The question for Ge2PBr (single layer) is at which biaxial strain in its plane its mean nearest-neighbour distance reaches 2.4542 Å, within 0.0006 Å. We answer it with LDA calculations in CP2K. It is worth keeping in mind that the runs are limited to a fixed set of settings, namely -2, -1, 0, +1 and +2 %.

We start at 0 % and obtain 2.4569 Å. Our current result is too high. We know from physics that stretching a crystal usually moves its atoms apart. This points to −2 % as the next setting, and the calculation gives 2.4477 Å. A straight line through the last two runs reaches the target at about −0.6 %. The nearest setting available is −1 %, which gives 2.4545 Å. This is within the tolerance of the target, so the search ends here.